For Mg3ZnO4 (P4/mmm), which strain along [001] under uniaxial stress brings the mean nearest-neighbour distance to 2.05 Å, give or take 0.01 Å? We find out by running rigid-ion Morse in LAMMPS. Calculations can be done at -3.6, -2.4, -1.2 and 0 % and at no other settings.

At -3.6 %, the first result is 2.03 Å. So far the result is too low. We know that stretching a crystal usually moves its atoms apart. That points us to -2.4 %, and this run gives 2.05 Å. That meets the target, so we stop after two runs.